## Adjusting biaxial strain in the (0001) plane to set the density of states near the Fermi level of Hf5Ga3 (P6_3/mcm)

Calculations with optB88-vdW in CP2K 2026.2 were used to find the biaxial strain in the (0001) plane that brings the density of states near the Fermi level of Hf5Ga3 (P6_3/mcm) to 0.707 states/eV per atom within 0.005 states/eV per atom. All crystal structures were relaxed beforehand with r2SCAN. The computed settings are restricted to -0.8, 0, +0.8 and +1.6 %.

The first run, at 0 %, gives 0.736 states/eV per atom.

Too high. With only one run, the direction is unknown, so -0.8 % was tried next. The result is 0.707 states/eV per atom.

This is within the tolerance, and the search ends after two runs.